### Screening films that contain barium by ionisation energy

Among 14 films that contain barium, we seek one with an ionisation energy of 5.533 eV, allowing a deviation of 0.200 eV. Each candidate is calculated separately with PBE0@PBE, using GPAW. The calculations start from crystal structures that had previously been relaxed with PBEsol.

Earlier calculations give the band gap of each candidate, and these values are listed in the following table.

| candidate | crystal structure | film | band gap (eV) |
|---|---|---|---|
| BaCaF4(11-20) | R-3m | 8.3 Å | 8.20 |
| RbBa2PCl2(11-20) | P-6m2 | 6.7 Å | 1.70 |
| BaHCl(100) | – | 9 Å, Ba at the surface | 5.36 |
| BaTe(110) | – | 10 Å, Ba at the surface | 2.98 |
| BaS(110) | rock salt | 6.8 Å | 2.90 |
| BaHfS3(11-20) | P3m1 | 6.7 Å | 3.71 |
| BaAg2S2(11-20) | P-3m1 | 4.3 Å | 3.04 |
| BaPbH2Cl2(100) | – | 9 Å, Pb at the surface | 3.63 |
| Ba2HfO4(001) | I4/mmm | 13.3 Å | 4.76 |
| BaZnF4(110) | Cmc2_1 | 12.1 Å | 7.77 |
| BaLiTeF(100) | P4/nmm | 8.9 Å | 3.38 |
| BaCdTe2(110) | – | 10 Å, Cd at the surface | 1.57 |
| BaSrO2(110) | P4/mmm | 8.0 Å | 3.83 |
| BaSrTe2(110) | – | 10 Å, Sr at the surface | 3.12 |

The choice of candidates followed a trend seen in earlier results for films that contain barium, where a larger band gap mostly comes with a higher ionisation energy.

The search starts with BaS(110), whose ionisation energy comes out at 4.504 eV.

Since the value lies below the target, the search moves to a larger band gap and takes BaSrO2(110) (3.83 eV), which yields 4.575 eV.

The result is too low. A crystal with a larger band gap is chosen next, namely BaHCl(100), with 5.36 eV, and the calculation gives 5.968 eV.

From a straight line through the previous two points, the target should correspond to a band gap of about 4.88 eV. The candidate nearest to this is Ba2HfO4(001), with 4.76 eV, which gives 5.311 eV.

The search ended after four runs without a match. Taken together, the results so far and the rule that guided the search point to a crystal with a band gap between 4.76 eV and 5.36 eV, but none of the untried candidates falls in that range. The closest result was that of Ba2HfO4(001), at 5.311 eV.